### Finding a target minimum optical phonon frequency among crystals of space group R3m

We search 8 crystals of space group R3m for a minimum optical phonon frequency of 140 cm⁻¹, within 3 cm⁻¹. Each candidate is calculated in turn with PBE+D3(BJ) in the unnamed code.

The bulk modulus of each candidate is known from earlier calculations. The values are listed below.

| candidate | bulk modulus (GPa) |
|---|---|
| AgBiPI | 52.0 |
| KYI2F2 | 22.9 |
| InSe | 27.1 |
| AgBiSbI | 36.3 |
| AlSbTeSe2 | 37.7 |
| MoTeSe | 52.9 |
| AgBiAsI | 45.8 |
| ZnSiCS | 69.1 |

Earlier results for crystals of space group R3m show that those with a higher bulk modulus mostly have a higher minimum optical phonon frequency. This guides the choice of candidate.

We start with InSe. The calculated minimum optical phonon frequency is 38 cm⁻¹.

This is too low. So a crystal with a higher bulk modulus is next: MoTeSe, with a bulk modulus of 52.9 GPa. It gives 139 cm⁻¹.

The crystal matches the target within the tolerance. The search ends.